### Selection of a crystal of prescribed mean nearest-neighbour distance from crystals of space group Imm2 that contain boron

For 15 crystals of space group Imm2 that contain boron, the mean nearest-neighbour distance is computed candidate by candidate with PET-OMat-S in UPET until one reaches 2.148 Å within 0.020 Å.

The following table lists the known mean atomic mass of each candidate.

```
candidate,mean atomic mass (u)
AlInBAs3,62.90
In2BSb3,100.95
B7As2P3N2,24.75
Sc2GaBN4,28.31
Al2WB2,51.88
Ga2WB2,68.98
CrAl2B2,25.52
Fe3PtB4,50.73
Al2MoB2,34.31
In2WB2,87.02
In2BSbAs2,85.34
B3Sb2As,58.48
InB2Sb2As,75.81
B3PN2,15.24
B5As2P3,29.68
```

Among crystals of space group Imm2 that contain boron, previous calculations indicate that those with a higher mean atomic mass mostly have a larger mean nearest-neighbour distance, which is used to select the next candidate.

1. The first calculation, for Al2WB2, yields 2.041 Å.
2. The value falls short of the target. AlInBAs3, whose mean atomic mass is higher at 62.90 u, is calculated next. It gives 2.362 Å.
3. A linear estimate in mean atomic mass gives about 55.55 u. The best match left is B3Sb2As (58.48 u), with 2.154 Å.

The crystal therefore matches the target of 2.148 Å within tolerance, after three runs.